# Which of the crystals that contain iridium has the wanted heat capacity at 300 K

The target is a heat capacity at 300 K of 22.8 J/(K·mol of atoms), within 0.1 J/(K·mol of atoms), among 8 crystals that contain iridium. Each candidate's heat capacity at 300 K is calculated in turn with r2SCAN in VASP 6.6.1. Below is the volume per atom of each candidate, taken from earlier calculations.

```
candidate              volume per atom (Å³)
NiIr3Si8 (Pm-3m)                     14.662
NiIrSi4 (P4/mmm)                     14.123
IrSbTe (P2_13)                       22.334
IrSbS (P2_13)                        18.675
IrSbSe (P2_13)                       20.149
Co3IrSi4 (R3)                        11.323
Ni3IrSi8 (Pm-3m)                     13.530
PtIrSi (half-Heusler)                14.977
```

For crystals that contain iridium, earlier results show a higher heat capacity at 300 K mostly in those with a larger volume per atom. The search follows this.

1. I started with IrSbSe. Its heat capacity at 300 K comes out as 23.7 J/(K·mol of atoms).
2. That is too high, so the next candidate has a smaller volume per atom: PtIrSi, at 14.977 Å³. It gives 22.9 J/(K·mol of atoms).

So the answer is PtIrSi: its value of 22.9 J/(K·mol of atoms) is close enough to 22.8 J/(K·mol of atoms).